# Crystals of space group P2/m that contain cobalt: search for a given shear modulus

The question was which of 14 crystals of space group P2/m that contain cobalt has a shear modulus of 25 GPa, within 3 GPa. We calculated the shear modulus for one candidate at a time with PET-OMat-S in UPET. Each candidate's volume per atom had been calculated earlier. These values are given below.

| candidate | volume per atom (Å³) |
|---|---|
| MnFe2CoPt2 | 13.5 |
| FeCoNiPt | 12.5 |
| Al7Co | 15.1 |
| Co3Ni4Pd | 11.4 |
| Ti2NbCo4Ag | 13.6 |
| Fe2CoNi | 11.3 |
| Al8CoNi4Rh | 13.5 |
| Al5Co | 14.7 |
| Co4NiCu2Ir | 11.7 |
| Fe2CoPd | 12.6 |
| AlCo3Ni4 | 11.1 |
| Fe2CoPt | 12.7 |
| CoNi2Pd | 12.1 |
| CoAu3Sn4 | 21.8 |

For crystals of space group P2/m that contain cobalt, earlier results indicated that the shear modulus is mostly lower where the volume per atom is larger. The choice was guided by this. A first calculation for Al5Co gave 44 GPa. The value was above the target. We moved to a larger volume per atom and took Al7Co (15.1 Å³), which gave 25 GPa. This was the crystal we were looking for, so the search ended after two runs.